### Choice of biaxial strain in the (0001) plane for a target volume per atom of Na3ICl2 (P-3m1)

Runs with PBE in VASP 6.6.1 determine at which biaxial strain in the (0001) plane the volume per atom of Na3ICl2 (P-3m1) comes to 26.68 Å³, within 0.04 Å³. Runs can be made at 0, +0.8, +1.6 and +2.4 % and at no other settings.

The first run, at +2.4 %, gives 27.42 Å³. As the value is too high and stretching a crystal usually gives it more volume, the next run uses +1.6 %. The result is 27.18 Å³. Fitting a straight line to the last two runs puts the target near −0.07 %. At 0 %, the nearest available setting, the result is 26.68 Å³. This lies within the tolerance, and the search is complete.